Exercise: which of 10 crystals that contain indium has an effective electron mass of 0.21 mₑ, within 0.01 mₑ? The effective electron mass is calculated with r2SCAN+rVV10 in VASP, one candidate at a time. Before these calculations, the structures had been relaxed with r2SCAN.

Start with what is known. Earlier calculations give the following minimum direct gaps for the candidates.

| candidate | minimum direct gap (eV) |
|---|---|
| Al2In2BN5 (I-4m2) | 1.394 |
| Sc3AlInN5 (Cm) | 1.805 |
| MgInBr3 (Pnma) | 2.598 |
| AlInO3 (P6_3/mmc) | 3.322 |
| Al2GaIn2N5 (I-4m2) | 1.337 |
| Al2In6AsP7 (P3m1) | 1.421 |
| InCdBr3 (Pnma) | 2.551 |
| Sc2GaInO6 (R3) | 3.886 |
| ScAl2In2N5 (I-4m2) | 1.527 |
| ZnIn2S4 (I-4) | 2.051 |

Among crystals that contain indium, a larger minimum direct gap mostly goes with a larger effective electron mass. This is known from earlier results, and it guides our choice.

The first candidate is Sc3AlInN5. Its effective electron mass comes out as 0.46 mₑ. Too high. We move to a smaller minimum direct gap and choose Al2In2BN5 (1.394 eV). This gives 0.21 mₑ. This crystal meets the target of 0.21 mₑ. We stop after two runs.